### Adjusting the pressure to reach a required lattice parameter c of B2PN (C2/m)

A lattice parameter c of 5.031 Å, within 0.001 Å, is targeted for B2PN (C2/m) by varying the pressure. All runs were made in VASP with PBE+D3(BJ). Calculations can be carried out at 0, 0.5, 1 and 1.5 GPa only.

The initial run was done at 1 GPa and yields 5.027 Å. The value so far is too low. Since pressure usually shortens the lattice parameters, the next run uses 0 GPa, which gives 5.035 Å. A linear estimate from the last two runs puts the target at about 0.50 GPa. The closest setting available, 0.5 GPa, was used and gives 5.031 Å. This falls within the tolerance, so the search is complete after three runs.